For YB2 (P6/mmm), the question was at which pressure its volume per atom would equal 11.376 Å³, within 0.040 Å³. It was answered with PBE calculations run in CP2K. The calculations could be set up only at the following settings: 0, 4, 8 and 12 GPa.

At 0 GPa, the first result was 12.111 Å³.

The last value was too high. The next setting, 4 GPa, was taken from the side indicated by the fact that pressure lowers the volume per atom, and the run gave 11.831 Å³.

From the last two runs, a linear estimate placed the target near 10.5 GPa. The closest setting that could be used was 12 GPa, where the value was 11.350 Å³.

The result matched the target of 11.376 Å³ within the tolerance, and no further runs were made.